**Finding the share of Ge replaced by Si at which ZnGeP2 (P-4m2) reaches a target Young's modulus**

At which share of Ge replaced by Si does the Young's modulus of ZnGeP2 (P-4m2) come to 129.03 GPa, within 0.40 GPa? This is determined with PBEsol in the unnamed code. Runs exist for 0, 33.3, 66.7 and 100 % and for no other setting.

We start at 66.7 %, which gives 132.03 GPa. This exceeds the target, and a single point does not show which way to move. A run at 100 % gives 135.16 GPa. A linear estimate from the last two runs puts the target at about 35 %. The nearest setting available is 33.3 %, which gives 129.22 GPa. This meets the target within tolerance, which ends the search.

Below, each run is listed in the order in which it was carried out.

```
share replaced (%)  Young's modulus (GPa)
66.7                               132.03
100                                135.16
33.3                               129.22
```